Among 17 films with (110) faces that contain silicon, the aim was to find one with a surface energy of 2.025 J/m² within 0.070 J/m². The surface energy was calculated for one candidate at a time with PBEsol in the unnamed plane-wave code. For each candidate, the mean nearest-neighbour distance was already available from earlier calculations and is listed here.

```
candidate,crystal structure,film,mean nearest-neighbour distance (Å)
K2SiF6(110),Fm-3m,5.7 Å,1.918
CoRuSi4(110),C2/m,10.7 Å,2.293
NiSi2(110),fluorite,7.6 Å,2.309
WSiO4(110),I4_1md,8.7 Å,1.738
Si2N2O(110),Cmc2_1,4.7 Å,1.636
TiPdSi(110),half-Heusler,10.3 Å,2.460
Y2Si2O7(110),C2/m,5.4 Å,1.734
Co3Ru2Si5(110),P4/mmm,8.1 Å,2.342
TiSi2(110),Fddd,4.1 Å,2.431
ScVSi4(110),F222,6.2 Å,2.475
CdSiP2(110),I-42d,18.0 Å,2.307
TiWSi2Ge2(110),F222,8.2 Å,2.525
WMoSi4(110),Imma,5.9 Å,2.425
SnSiO4(110),C222_1,10.2 Å,1.695
NiSi(110),Pnma,8.4 Å,2.212
PdPtSiGe(110),Pmc2_1,9.3 Å,2.440
Lu2Si2O7(110),C2/m,15.8 Å,1.730
```

Earlier results for films with (110) faces that contain silicon had shown a tendency for those with a larger mean nearest-neighbour distance to have a higher surface energy as well, and the search made use of this. The search began with CdSiP2(110), which gave 0.811 J/m². Since the value fell short of the target, the next candidate had a larger mean nearest-neighbour distance. This was ScVSi4(110) (2.475 Å), which gave 2.038 J/m². With this result, the crystal that was looked for had been found.